Tuning the work function of VSnS4 (single layer) by biaxial strain in its plane

For VSnS4 (single layer), I need the biaxial strain in its plane that brings the work function to 5.983 eV, within 0.007 eV. The runs use PBEsol in GPAW. I can only run the calculation at -0.75, 0, +0.75 and +1.5 %.

I begin with 0 % and get 5.941 eV. Below the target. To find the direction, I add a run at −0.75 %. It gives 5.891 eV. Drawing a straight line through the last two results, I expect the target at about +0.63 %. At +0.75 %, the nearest setting, the result is 5.987 eV. That meets the target: +0.75 %, with 5.987 eV.